# Finding the biaxial strain in the (11-20) plane at which GaP (R-3m) reaches a target strain normal to the plane

Sought: the biaxial strain in the (11-20) plane that brings the strain normal to the plane of GaP (R-3m) to 0.3 %, within 0.1 %. Each run uses r2SCAN in the unnamed plane-wave code. Only the settings -1, -0.5, +0.5 and +1 % are available for calculation, and no values in between can be run.

Starting at +1 %, the result is −0.4 %. It is known that a crystal that is stretched in a plane usually gets thinner across it. Because the current value is too low, the next run used −0.5 % and obtained 0.2 %. This is within the tolerance. The search is complete after two runs.